For ZnSe (zinc blende), the strain along [001] under uniaxial stress is varied until the calculated volume per atom equals 22.67 Å³ within 0.02 Å³. All runs use Stillinger-Weber in LAMMPS. Calculations are available only at the settings -3, -1.5, 0, +1.5 and +3 %.

A first calculation at 0 % gives a value of 22.77 Å³. The value so far is too high. Since stretching a crystal usually gives it more volume, the next run used -1.5 %, which gave 22.66 Å³. The result falls within the tolerance, which ends the search after two runs. Exactly 22.67 Å³ would correspond, by interpolation between the runs, to about -1.36 %.